## Screening crystals of space group Pmmm for a target shear modulus

Among 10 crystals of space group Pmmm, we seek one with a shear modulus of 116.03 GPa ± 3.00 GPa, computing candidates in turn with r2SCAN using the unnamed plane-wave code. Earlier calculations give the formation energy of each candidate:

| candidate | formation energy (eV/atom) |
|---|---|
| TiCu2Mo | 0.0931 |
| NiPtW2 | −0.0323 |
| VPdPt | −0.4558 |
| Ti2GeSnO8 | −2.5406 |
| VNi4Mo | −0.1314 |
| MnAlNiRh | −0.6616 |
| TiNbCu2 | 0.0159 |
| TiVSi2 | −0.4203 |
| Ta3AgPtW3 | 0.0718 |
| BaSrHfTiO6 | −3.5182 |

Among crystals of space group Pmmm, a higher formation energy has mostly gone with a lower shear modulus in earlier results, and this guides the search.

The first candidate, TiNbCu2, gives 45.39 GPa. The value is too low. Ti2GeSnO8, with a lower formation energy (−2.5406 eV/atom), gives 117.61 GPa. This crystal fulfils the requirement, and the search is complete after two runs.